**Finding a crystal with a set substitution energy among scandium-doped crystals**

This section searches 10 scandium-doped crystals for a substitution energy of 0.929 eV, within 0.070 eV. Each candidate is calculated in turn with PBE in GPAW. The table shows the distance to the site's neighbours for each candidate. These values were obtained in earlier calculations.

| candidate | crystal structure | defect | mean distance to neighbours (Å) |
|---|---|---|---|
| Ti | fcc | Sc-doped, cell of 27 atoms | 2.97 |
| NbSiC2 | P6_3mc | Sc-doped, cell of 32 atoms | 2.16 |
| TaSi3C4 | P3m1 | Sc-doped, cell of 32 atoms | 2.15 |
| YCI | – | Sc-doped, sheet, cell of 24 atoms | 2.51 |
| Ti2Si3C5 | P3m1 | Sc-doped, cell of 30 atoms | 2.16 |
| CaH2 | Pnma | Sc-doped, cell of 24 atoms | 2.18 |
| NaYF4 | R-3m | Sc-doped, cell of 24 atoms | 2.20 |
| InAlN2 | P3m1 | Sc-doped, cell of 36 atoms | 2.07 |
| Rb2NaYF6 | Fm-3m | Sc-doped, cell of 40 atoms | 2.04 |
| Y2O3 | Ia-3 | Sc-doped, cell of 40 atoms | 2.18 |

Within scandium-doped crystals, the substitution energy is mostly higher where the distance to the site's neighbours is larger. This rule from earlier results directs the search.

1. Candidate 1 is Sc-doped Y2O3, with a substitution energy of 0.324 eV.
2. The target is higher than this. A larger distance to the site's neighbours is needed. Sc-doped NaYF4, with 2.20 Å, yields 0.991 eV.

This value is close enough to the target. No further crystal is checked.